### The share of In replaced by Al at which InN (zinc blende) reaches the wanted transverse speed of sound

For InN (zinc blende), we want a transverse speed of sound of 3.734 km/s (within 0.200 km/s) and ask which share of In replaced by Al gives it. Calculations with PET-OMat-S in UPET were used to find out. Only the settings 0, 25, 50, 75 and 100 % were possible for the runs.

The run at 25 % comes out at 3.385 km/s. The result is too low. With only one point the direction is unclear, so we checked 75 % as well: 4.793 km/s. The runs at 25 % and 75 % enclose the target. At 50 %, between them, the result is 3.870 km/s. We stopped here, since this result is within the tolerance. In total the search took three runs.